# Picking one of the crystals of space group Pmmm that contain silicon by its maximum zone-centre phonon frequency without LO shift

I searched 13 crystals of space group Pmmm that contain silicon for one with a maximum zone-centre phonon frequency without LO shift of 344.8 cm⁻¹, allowing 20.0 cm⁻¹ either way. The maximum zone-centre phonon frequency without LO shift of each candidate came from a separate PBE calculation in CP2K.

Before starting, we already had the mean atomic mass for all candidates, given in the following table.

```
candidate  mean atomic mass (u)
TiSi2SnO8                    29
Si3GeO8                      24
Ta2SiGe                     116
HfVSi2                       71
Ti2NbVSi4                    44
VMoSi2                       51
VWSi2                        73
TaVSi2                       72
TiTaSi2                      71
TiNbSi2                      49
TiVSi2                       39
HfTiSi2                      71
TiMoSi2                      50
```

Among crystals of space group Pmmm that contain silicon, a higher mean atomic mass has mostly gone with a lower maximum zone-centre phonon frequency without LO shift in earlier results. I used that to guide the choice. The search begins with TiNbSi2. Its maximum zone-centre phonon frequency without LO shift is 389.6 cm⁻¹. That is too high, so the next candidate should have a higher mean atomic mass: TiMoSi2, with a mean atomic mass of 50 u. It gives 421.3 cm⁻¹. The result for TiMoSi2 moved away from the target, against the rule of thumb, so the mean atomic mass is not all that counts. The search goes on. To bring the value down, the next pick had a higher mean atomic mass. It was VMoSi2, whose mean atomic mass was 51 u, and the result was 406.3 cm⁻¹. Too high, so the next choice is a crystal whose mean atomic mass is higher. That is HfVSi2, at 71 u, and it comes out at 382.7 cm⁻¹. The result is above the target. I therefore moved to a crystal with a higher mean atomic mass, namely VWSi2 (73 u), which gives 404.7 cm⁻¹. The rule of thumb did not hold for VWSi2, whose value moved away from the target. The mean atomic mass is only part of the picture, and the search goes on. As the result is too high, Ta2SiGe was taken next because of its higher mean atomic mass, 116 u, and it gives 339.6 cm⁻¹. This crystal is the answer, since its result is within the tolerance of the target.